At which biaxial strain in the (0001) plane does the elastic constant C44 of ScAlN2 (P3m1) reach 99.3 GPa, within 1.0 GPa? We answer this with calculations using PBEsol in Quantum ESPRESSO 7.5. Runs are available at 0, +0.8, +1.6 and +2.4 % and at no other settings.

The first run, at +1.6 %, gives 89.8 GPa. This falls short of the target. To find out which way to move, we make a second run at +2.4 %, which gives 99.3 GPa. That is within the tolerance, and no further runs are needed.